Which of these 12 crystals of three elements has a band gap of 2.897 eV, within 0.200 eV? We find out by running mBJ in VASP on one candidate at a time. We don't relax the structures in these runs. That step uses PBEsol, a different method, and happens first. We start with what we have, the mean atomic mass of every candidate:

```
candidate  structure  mean atomic mass (u)
ZrSiO4      I4_1/amd                    31
CdHg2Te3        Imm2                   149
Zn3TeO6           R3                    42
MgBe2H6         C222                     5
ScAlN2      I4_1/amd                    25
MgCd2Te3        P3m1                   105
Sr3SeO2        P-3m1                    62
SnSiO4        C222_1                    35
Rb2PtSe2        Immm                   105
ZrHf3Se8       P-42m                   105
ZnBe3O4         Amm2                    20
V2Zn2O7         C2/m                    31
```

Here the mean atomic mass helps us. For crystals of three elements, earlier results show that a higher mean atomic mass mostly means a smaller band gap, so we pick candidates accordingly.

1. We try ZrHf3Se8 first and find 1.096 eV.
2. The result is below the target, so we go for a lower mean atomic mass. With Sr3SeO2, at 62 u, we get 2.924 eV.

So this is the crystal we are looking for, and we stop after two runs.